### Screen of crystals that contain zinc by elastic constant C33

Among 9 crystals that contain zinc, one with an elastic constant C33 within 4.00 GPa of 121.40 GPa is sought. Calculations with r2SCAN in the unnamed plane-wave code are run for one candidate at a time.

Listed below is the formation energy of the candidates, as found in earlier calculations.

| candidate | structure | formation energy (eV/atom) |
|---|---|---|
| Mg5ZnO6 | P4/mmm | -2.73 |
| Zn4TeSe3 | P3m1 | -0.75 |
| Zn2HgTe3 | P6_3mc | -0.41 |
| Zn4SeS3 | P3m1 | -0.95 |
| Zn3Te2Se | P3m1 | -0.63 |
| ZnS | P6_3mc | -1.00 |
| Zn2SiSnP4 | I-4 | -0.33 |
| HfZn2Ge | P4/mmm | -0.31 |
| Mn2ZnO6 | P-31m | -1.57 |

The choice of candidates follows a pattern seen in earlier results for crystals that contain zinc: a higher formation energy mostly comes with a lower elastic constant C33.

A first calculation for Mn2ZnO6 yields an elastic constant C33 of 194.62 GPa. With the result too high, Zn3Te2Se follows, having a higher formation energy of -0.63 eV/atom. It gives 102.13 GPa. A linear estimate from the last two results gives a formation energy of about -0.83 eV/atom. With -0.75 eV/atom, Zn4TeSe3 is the closest of the remaining crystals, and it yields 119.27 GPa. This crystal is the one that was looked for, found after three runs.